The goal is a crystal with an elastic constant C12 of 33 GPa, within 2 GPa, from among 14 crystals that contain silver. Each candidate is computed separately using PET-MAD-S 1.6 in UPET 0.3.1. For each candidate, the formation energy is already available from previous calculations.

| candidate | structure | formation energy (eV/atom) |
|---|---|---|
| La2MgCdAg4 | P4/mmm | -0.28 |
| SrAgN | P4_2/mmc | -0.34 |
| Al3Ag | Cu3Au type | 0.01 |
| Al5AgTe8 | F-43m | -0.46 |
| ZnAgP | half-Heusler | -0.01 |
| InAgAu | half-Heusler | -0.08 |
| Li2AgHF2 | P-3m1 | -1.59 |
| TiAgPdSi | F-43m | -0.24 |
| AgAuPdSn2 | P3m1 | -0.10 |
| Ba2Ag2SeC | P-6m2 | -0.18 |
| Y3Ag3SiPb2 | P-62m | -0.53 |
| AgBiTe2 | R3m | -0.04 |
| Al2CuAgS4 | I-4 | -0.95 |
| Cu2AgAu | I4/mmm | 0.02 |

In earlier results for crystals that contain silver, the formation energy and the elastic constant C12 mostly rise together: a higher formation energy comes with a higher elastic constant C12. The search uses this.

The first candidate is SrAgN. Its elastic constant C12 comes out as 53 GPa. The result exceeds the target. The next candidate should have a lower formation energy, and Y3Ag3SiPb2, at -0.53 eV/atom, is chosen. It yields 52 GPa. A value above the target calls for a lower formation energy. The choice is Al2CuAgS4, whose formation energy is -0.95 eV/atom, and its result is 63 GPa. Al2CuAgS4 does not follow the expected trend, since its result lies further from the target. The formation energy is not the only influence. The search is continued. To bring the value down, a candidate with a lower formation energy is taken: Li2AgHF2, at -1.59 eV/atom. The result is 33 GPa. The result matches the target of 33 GPa within the tolerance. This crystal is the one looked for.